We look for the biaxial strain in the (10-10) plane at which GaN (wurtzite) has a volume per atom of 11.226 Å³. A deviation of up to 0.030 Å³ is accepted. The calculations use Tersoff in LAMMPS 22 Jul 2025. We can run calculations at the following settings only: -2, -1, 0, +1 and +2 %.

At 0 %, the first run gives 11.379 Å³. The last value was too high. It is known that stretching a crystal usually gives it more volume. We therefore try −1 %. With this setting the result is 11.246 Å³. This is within the tolerance of the target. The search stops here.